Here we go through 11 crystals that contain phosphorus, calculating the maximum zone-centre phonon frequency without LO shift of one at a time with LDA in VASP, until one reaches 431.91 cm⁻¹ within 9.00 cm⁻¹. The bulk modulus of each candidate is known from previous calculations and is given in the table.

| candidate | bulk modulus (GPa) |
|---|---|
| AlGaPN (P3m1) | 125 |
| Al4AsP3 (Amm2) | 86 |
| Ga5SbAs2P2 (I-4m2) | 75 |
| Al2PN (P-4m2) | 130 |
| AlInBiP (Pm) | 56 |
| GaIn3SbP3 (R3m) | 66 |
| InPS4 (I-4) | 28 |
| In4Sb3P (P-43m) | 51 |
| In3SbP2 (P3m1) | 60 |
| Al2GaSbP2 (P3m1) | 73 |
| Al5GaSb3P3 (Cm) | 67 |

Among crystals that contain phosphorus, a higher bulk modulus has in earlier results mostly gone with a higher maximum zone-centre phonon frequency without LO shift, and we use this to pick the next candidate.

Our first choice is GaIn3SbP3, with a result of 315.27 cm⁻¹. Since the value is too low, we move to Al4AsP3, which has a higher bulk modulus (86 GPa). The result is 431.35 cm⁻¹. This crystal is the one we were looking for.